Biaxial strain in the (0001) plane as a control on the minimum direct gap of Sc2GaInO6 (R3)

Goal: a minimum direct gap of 3.391 eV for Sc2GaInO6 (R3), within 0.006 eV, by choice of biaxial strain in the (0001) plane. The runs are done with PBEsol in Quantum ESPRESSO. Only the settings -3.6, -2.4, -1.2 and 0 % are available for runs.

The first run, at 0 %, gives 3.267 eV. The first result, taken at an end of the range, was too low. This leaves only one direction open. Running with −2.4 % gives 3.373 eV. The last step went the right way but not far enough. The next run, at −3.6 %, gives 3.392 eV. The result lies within the tolerance, and the target of 3.391 eV is met after three runs. Between the runs, the value of 3.391 eV itself is reached at roughly −3.54 %.